Progress on screening single layers by electron affinity

Among 12 single layers, we are looking for an electron affinity of 2.44 eV, within 0.10 eV, calculating one candidate after another with HSE06 in VASP 6.6.1. All geometries come from an earlier relaxation with LDA.

For each candidate, the band gap is known from calculations done before. The values are:

| candidate | band gap (eV) |
|---|---|
| Ge4Se3S | 1.40 |
| ZrO2 | 6.37 |
| ZrSnO4 | 4.45 |
| Sb2Te3 | 1.02 |
| Pb2SeS | 1.85 |
| ZrHfSeS3 | 1.40 |
| SnSe | 1.51 |
| PbS | 2.31 |
| MgO | 4.30 |
| Sb2S3 | 1.08 |
| MnSnP2Se6 | 1.64 |
| SnS | 1.50 |

Among single layers, a larger band gap has mostly gone with a smaller electron affinity in earlier results, so that is our guide here.

1. The search opens with Ge4Se3S. Its electron affinity is 3.05 eV.
2. To bring the value down to the target, we chose a crystal with a larger band gap, namely PbS at 2.31 eV. The result is 2.38 eV.

This crystal meets the target of 2.44 eV, which completes the search.